The goal is the biaxial strain in the (001) plane that brings the volume per atom of GaInAs2 (P-4m2) to 25.55 Å³, with a tolerance of 0.03 Å³. The runs use r2SCAN in VASP. For this question, the workflow performs runs at -0.8, 0, +0.8 and +1.6 % and at no intermediate setting.

The first run, at +0.8 %, gives 25.75 Å³. The current result is too high, and stretching a crystal usually gives it more volume. The next run therefore uses -0.8 % and yields 25.32 Å³. A straight line through the two latest results meets the target near +0.06 %, so the next run uses 0 % and returns 25.54 Å³. With the result inside the tolerance around the target of 25.55 Å³, the search finishes after three runs.